**The biaxial strain in the (0001) plane needed for a set in-plane stress of Si12Ge3Sn (R3m)**

Runs with PBEsol in VASP 6.6.1 are to find the biaxial strain in the (0001) plane at which the in-plane stress of Si12Ge3Sn (R3m) is 2.79 GPa, within 0.30 GPa. Choice of setting is restricted to -1.5, -0.75, +0.75 and +1.5 %.

Run 1, at +0.75 %, gives 1.34 GPa. So far the value is too low. It is known that more stretching needs more tensile stress, so the next run uses +1.5 % and gives 2.65 GPa. The target of 2.79 GPa is met within tolerance, so the search stops here.